Determination of the biaxial strain in the (0001) plane required for a target band gap in WMoS4 (P-6m2)

For WMoS4 (P-6m2), the biaxial strain in the (0001) plane required to bring the band gap to 0.96 eV, within 0.01 eV, was established by a series of r2SCAN calculations with Quantum ESPRESSO. The structures used here were obtained from a preceding relaxation with PBE+D3(BJ). The search is limited to the values -1, -0.5, 0, +0.5 and +1 %, at which calculations can be performed.

The search was started at 0 %, where 0.93 eV was found. The value was too low. To establish the direction of the change, a further run was carried out at +0.5 %, which gave 0.92 eV.

Linear estimation from the last two runs gives approximately -1.50 %. The calculation was therefore performed at -1 %, the nearest setting available, and gave 0.96 eV. Agreement within the tolerance was thereby reached after three runs, and the search was ended.